Among 11 crystals that contain phosphorus, we look for one with a volume per atom of 26.82 Å³, within 0.40 Å³. We calculate candidates one by one with r2SCAN+D3(BJ) in GPAW 26.7.0.

Below we list the mean atomic mass of the candidates, known beforehand.

| candidate | mean atomic mass (u) |
|---|---|
| GaB2As2P (P3m1) | 45 |
| SnPBr (P3m1) | 77 |
| Ga4AsP3 (P-4m2) | 56 |
| SnP (R-3m) | 75 |
| GaIn3P4 (Amm2) | 67 |
| In2TlP3 (I-4m2) | 88 |
| AlGa3As2P2 (Cm) | 56 |
| CuSbPCl (P3m1) | 63 |
| Al4PN3 (P-6m2) | 23 |
| MoPI (P6_3mc) | 85 |
| AlB5P3N3 (P3m1) | 18 |

Earlier results for crystals that contain phosphorus show that those with a higher mean atomic mass mostly have a larger volume per atom. We use this to guide the choice.

The first candidate is AlGa3As2P2. It gives 21.43 Å³.

Too low. A higher mean atomic mass should help, so we try SnPBr (77 u) and get 26.80 Å³.

So this is the crystal we want. The search takes two runs in total.